We want to find the biaxial strain in the (110) plane at which Mg2NiAu (P4/mmm) has an in-plane stress of -0.22 GPa, give or take 0.05 GPa. The runs use PBE in VASP 6.6.1. The set of settings that can be run is fixed to -1, -0.5, +0.5 and +1 %.

To begin, we calculate at -1 %. The result is -0.43 GPa. So far the value is too low, and more stretching needs more tensile stress. That points to -0.5 % as the next setting, and it gives -0.19 GPa. Since the value is within the tolerance, the workflow stops at this point.